**Tuning the volume per atom of MgZnSe2 (Cm) by biaxial strain in the (100) plane**

Runs with PET-MAD-S 1.6 in UPET are used to find the biaxial strain in the (100) plane at which MgZnSe2 (Cm) reaches a volume per atom of 24.33 Å³. A deviation of up to 0.04 Å³ is accepted. We can run at -1.6, -0.8, 0, +0.8 and +1.6 %. No other settings are possible.

The search begins with a run at 0 %, which gives 24.53 Å³. The current value is too high. The next setting follows from physics, because stretching a crystal usually gives it more volume. We choose -1.6 %. It yields 24.10 Å³. A straight line through the last two runs reaches the target at about -0.74 %. The nearest available setting is -0.8 %. It gives 24.31 Å³. This result meets the target. The search stops after three runs.